### Adjusting the biaxial strain in the (001) plane to reach a required band gap of AlGaAsP (Pmm2)

The aim is to find the biaxial strain in the (001) plane that brings the band gap of AlGaAsP (Pmm2) to 0.91 eV, with a tolerance of 0.02 eV. Runs were done with PBEsol in Quantum ESPRESSO. The available settings are limited to -3, -2, -1 and 0 %.

At -3 %, a value of 0.82 eV is obtained.

The first run was made at an extreme of the available settings, and its result was too low. Only settings on one side therefore remain, so -2 % was tried next. This gave 0.92 eV.

The result is close enough to the target of 0.91 eV, and two runs were needed in total.